# Screening films that contain zinc for a given ionisation energy

Among 11 films that contain zinc, a crystal with an ionisation energy of 6.69 eV is sought, with a tolerance of 0.05 eV. Each candidate is calculated in turn, using LDA in SIESTA 5.4.2. The geometries used here come from an earlier relaxation with PBE.

Earlier calculations give the band gap of every candidate. These values are collected in the table below.

| candidate | crystal structure | film | band gap (eV) |
|---|---|---|---|
| Zn3Se2S(11-20) | P3m1 | 8.0 Å | 2.13 |
| Li2Zn2AsP(11-20) | R3m | 8.3 Å | 1.20 |
| Zn4CdS5(100) | I-4m2 | 7.8 Å | 2.15 |
| ZnHg2Te2Se(100) | I-4m2 | 9.0 Å | 0.85 |
| ZnBeO2(110) | I-42d | 6.1 Å | 2.72 |
| ZnSiN2(11-20) | R3m | 4.6 Å | 1.03 |
| InGaZnO4(11-20) | R3m | 6.7 Å | 1.52 |
| ZnGeN2(11-20) | R3m | 4.8 Å | 0.49 |
| ZnSe(10-10) | wurtzite | 10.5 Å | 1.73 |
| Mg7Zn2O9(110) | – | 14 Å, Zn at the surface | 1.19 |
| ZnHg2SeS2(11-20) | P3m1 | 8.3 Å | 1.18 |

Within films that contain zinc, earlier results show a trend. Those whose band gap is larger mostly have an ionisation energy that is higher. This trend guides which candidate is taken next.

The first candidate, ZnHg2SeS2(11-20), gives 5.96 eV. Being below the target, this calls for a candidate with a larger band gap. ZnSe(10-10), at 1.73 eV, gives 5.89 eV. The result for ZnSe(10-10) runs against the expected trend. Thus the band gap is not the only factor. A result that is too low calls for a larger band gap. The candidate ZnBeO2(110) has 2.72 eV. It yields 6.67 eV. This value is within the tolerance. The search thus ends after three runs with this crystal.